The goal is a net spin moment per atom of 0.723 μB, within 0.020 μB, among 8 crystals of space group P-6m2 that contain copper. We calculate candidates one by one with PBEsol in Quantum ESPRESSO. For each candidate, we already know the density of states near the Fermi level from previous calculations. The table collects these values.

| candidate | DOS within 0.2 eV of the Fermi level (states/eV per atom) |
|---|---|
| CoNi2Cu | 1.136 |
| In2CuSnO6 | 0.239 |
| CoCu3 | 0.642 |
| CoCu6Pt | 0.851 |
| Co2CuAg | 1.044 |
| NiCu9 | 0.409 |
| LaNi4Cu | 0.934 |
| CoCuPt2 | 0.959 |

We choose candidates using a trend from earlier results for crystals of space group P-6m2 that contain copper: where the density of states near the Fermi level is higher, the net spin moment per atom is mostly larger.

The first candidate is In2CuSnO6, and its net spin moment per atom comes out as 0.091 μB. Since the value is too low, we try CoCu6Pt, which has a higher density of states near the Fermi level (0.851 states/eV per atom). It gives 0.191 μB. The result is too low. Next comes CoNi2Cu, whose density of states near the Fermi level is higher at 1.136 states/eV per atom, and it yields 0.713 μB. This crystal meets the target of 0.723 μB, so the search ends after three runs.